Finding the biaxial strain in the (001) plane at which ZrH (P4_2/mmc) reaches a given volume per atom

We want to find the biaxial strain in the (001) plane that brings the volume per atom of ZrH (P4_2/mmc) to 13.34 Å³, with a tolerance of 0.02 Å³, using r2SCAN calculations in VASP. Runs are available only at -0.8, 0, +0.8 and +1.6 %, and no intermediate settings may be used.

Our first run is made at 0 %, and it gives 13.12 Å³. At this stage the value is too low. It is known that stretching a crystal usually gives it more volume, and so the setting +0.8 % should bring the value closer to the target. The run gives 13.23 Å³. Drawing a straight line through the last two results, we expect the target near +1.60 %. We therefore run at +1.6 %, the closest setting available, and obtain 13.35 Å³. The result lies within the tolerance, and the search for 13.34 Å³ is complete after three runs.